### Finding the strain along [111] under uniaxial stress that gives SrSnO3 (cubic perovskite) a chosen density

At which strain along [111] under uniaxial stress does the density of SrSnO3 (cubic perovskite) reach 6.238 g/cm³, within 0.006 g/cm³? Calculations with TPSS in VASP answer this. Calculations are available only at the following settings: -2, -1, 0, +1 and +2 %.

At 0 %, the first calculation gives 6.182 g/cm³. The value so far is too low. Since stretching a crystal usually lowers its density, the next setting should lie on the side this indicates, so we try -2 %. It gives 6.239 g/cm³. The search therefore ends after two runs, since the result is within the tolerance.